PBEsol calculations in Quantum ESPRESSO are used to find at which biaxial strain in the (111) plane the in-plane stress of GaCo (CsCl type) equals -6.511 GPa, within 0.600 GPa. The accessible settings are limited to -1.5, -0.75, +0.75 and +1.5 %, and no intermediate values can be run.

A first run at -0.75 % yields -3.076 GPa.

Physically, more stretching needs more tensile stress. The value so far being too high, the next run uses -1.5 % and produces -6.263 GPa. Here the result falls within the tolerance, which concludes the search.